At which thickness of a film with (001) faces does the mean nearest-neighbour distance of Al (fcc) come to 2.8115 Å, within 0.0005 Å? We answer this with calculations using LDA in VASP 6.6.1. Only the settings 6, 8, 10 and 12 Å were available for the calculations.

Starting with 10 Å, we get 2.8180 Å. Since the value is too high and one run leaves the direction open, we add a run at 12 Å, giving 2.8113 Å. Since the result now agrees with the target within the tolerance, no further runs are needed.